# Screening of crystals of four elements for a target Young's modulus

Among 12 crystals of four elements, the aim was to find one with a Young's modulus of 146.64 GPa within 5.00 GPa. The Young's modulus was calculated for one candidate at a time with SevenNet-l3i5 in SevenNet 0.13.0. The table below gives the formation energy for each candidate, as obtained in previous calculations.

| candidate | structure | formation energy (eV/atom) |
|---|---|---|
| Zr3HfZn4O12 | R3 | -2.530 |
| Sr4Li4Al3Sn | P3m1 | -0.183 |
| Na2TaNbO6 | R-3 | -2.529 |
| Zr3CuPd3Si2 | P-62m | -0.822 |
| Rb6AlInO6 | Cm | -1.632 |
| NbVCN | P3m1 | -0.707 |
| Li4Fe3MoP4 | Amm2 | -0.631 |
| BaCaZr2O6 | Pmm2 | -3.178 |
| Zn2CdHg3Se6 | P3m1 | -0.414 |
| LiInSeS | I2_12_12_1 | -0.914 |
| Al4NiRh2Ir | Pmm2 | -0.973 |
| Ni2CuPdSn4 | P2/m | -0.257 |

For crystals of four elements, previous results indicated that a higher formation energy was mostly accompanied by a lower Young's modulus. This trend was used to choose the next candidate.

The search began with Zr3CuPd3Si2, which gave 118.13 GPa.

As the last result was too low, the search moved to a lower formation energy and took LiInSeS (-0.914 eV/atom), giving 39.89 GPa.

The result for LiInSeS moved away from the target, against the rule of thumb, so the formation energy did not determine the outcome by itself. The search continued. Since the value fell short of the target, the next candidate had a lower formation energy. This was Na2TaNbO6 (-2.529 eV/atom), which gave 143.34 GPa.

This crystal met the requirement, and the search ended after three runs.